The task is to find, among 13 sheets that contain selenium, a crystal whose minimum direct gap lies within 0.070 eV of 0.745 eV. Candidates are calculated one after the other with PBE+D3(BJ) in GPAW. For each candidate, the mean nearest-neighbour distance is already known from earlier calculations and is given below.

```
candidate,form,mean nearest-neighbour distance (Å)
ZrHfSeS3,2 layers,2.56
P2Se3,single layer,2.30
YBiSe2S,2 layers,2.79
Mo2SeS3,single layer,2.42
Ga3Se2S,single layer,2.43
ZrSn3Se8,2 layers,2.70
ZrHfSe6,single layer,2.56
HfSn3Se8,2 layers,2.71
In2TeSe,3 layers,2.75
BiSbSe3,3 layers,2.86
Sc2Te2Se,single layer,2.77
ZrHfSe4,4 layers,2.67
Ga2TeSe,"parallel, Se over a hollow",2.52
```

Since earlier results for sheets that contain selenium show that those with a larger mean nearest-neighbour distance mostly have a smaller minimum direct gap, the mean nearest-neighbour distance of each candidate offered a guide to where its minimum direct gap would lie.

Sc2Te2Se is calculated first. Its minimum direct gap is 1.071 eV. This is above the target, and BiSbSe3 is chosen next for its larger mean nearest-neighbour distance of 2.86 Å. It yields 0.268 eV. The last two results, joined by a straight line, point to a mean nearest-neighbour distance of about 2.81 Å. Running YBiSe2S (2.79 Å), the nearest remaining, gives 0.762 eV. This is the crystal sought, since its result meets the target of 0.745 eV.